# Determination of the biaxial strain in the (001) plane that yields a prescribed strain normal to the plane in ZrO2 (Pca2_1)

The biaxial strain in the (001) plane at which the strain normal to the plane of ZrO2 (Pca2_1) reaches -0.6 %, within 0.1 %, is sought here by calculations with PBEsol in the unnamed plane-wave code. The settings considered here are restricted to -1, -0.5, +0.5 and +1 %.

At -1 %, a value of 0.7 % is obtained.

It is known that a crystal that is stretched in a plane usually gets thinner across it. With the current value too high, the calculation was therefore repeated at +0.5 %, which yielded -0.3 %.

A straight line through the last two runs reaches the target at about +0.95 %. The nearest available setting, +1 %, gives -0.6 %.

The result is therefore sufficiently close to the target of -0.6 %, and no further runs were needed.